The target was a density of 7.72 g/cm³ for Ba3ZrHf2O9 (P4/mmm), within 0.01 g/cm³, reached by varying the strain along [001] under uniaxial stress. The calculations used PET-MAD-S 1.6+D3(BJ) in UPET. Runs were possible only at -3, -1.5, 0, +1.5 and +3 %.

Run 1 was made at 0 % and gave 7.65 g/cm³. The value so far was too low. Since stretching a crystal usually lowers its density, the next run used −3 %, which gave 7.79 g/cm³. The last two results, joined by a straight line, pointed to about −1.5 %. The nearest setting was −1.5 %, which gave 7.72 g/cm³. This was close enough to 7.72 g/cm³ to end the search. In total it took three runs.